Finding the thickness of a film with (110) faces that gives Rb2ICl (P4/mmm) a chosen ionisation energy

Using r2SCAN in VASP, we look for the thickness of a film with (110) faces that gives Rb2ICl (P4/mmm) an ionisation energy of 5.38 eV, within 0.01 eV. We are restricted to the settings 5.8, 8.8, 11.7 and 14.6 Å, since these are the only ones for which calculations can be run.

Starting at 5.8 Å, we find 5.60 eV.
The first run used a setting at one end of the available range, and its value came out too high. Only the settings on one side of it therefore remain, and the next is 8.8 Å, which gives 5.48 eV.
We moved the right way, though not far enough, and so continue to 14.6 Å, which yields 5.38 eV.
That is within the tolerance. The answer is 14.6 Å, with a value of 5.38 eV, found after three runs.